Search among 16 crystals that contain gallium for a band gap of 0.64 eV, within 0.10 eV. Method: PBEsol in Quantum ESPRESSO, one candidate per run. Formation energy from earlier calculations, by candidate:

```
candidate           formation energy (eV/atom)
Al5Ga2InAs6N2 (Pm)                      -0.394
Zr2GaRh (Pmmm)                          -0.628
AlGa4As4P (I-4m2)                       -0.347
Al3Ga2As4N (I-4m2)                      -0.399
Al3Ga2BN6 (P31m)                        -1.092
Ga3Ni5 (Cmmm)                           -0.408
ZrHfGa (Ima2)                           -0.472
AlGaCu2O4 (P-31m)                       -1.745
Ga3In3AsP5 (P3m1)                       -0.268
GaIn6As2P5 (I4mm)                       -0.025
Sr3GaN3 (P6_3/m)                        -0.760
GaBPN (Cm)                              -0.180
AlGa3P4 (P-43m)                         -0.448
ScGaSi2O7 (C2)                          -2.828
AlGa2N3 (I-4m2)                         -0.893
Al3Ga3AsP5 (Cm)                         -0.467
```

The choice relies on earlier results for crystals that contain gallium: where the formation energy is higher, the band gap is mostly smaller.

Candidate 1, Al3Ga2BN6: band gap 3.37 eV. Above target. GaIn6As2P5, whose formation energy is higher at -0.025 eV/atom, gives 0.00 eV. The last two results, joined by a straight line, place the target near a formation energy of -0.228 eV/atom. Ga3In3AsP5, with -0.268 eV/atom, is closest of those left. Result: 0.57 eV. This is the crystal that was sought. The search ends.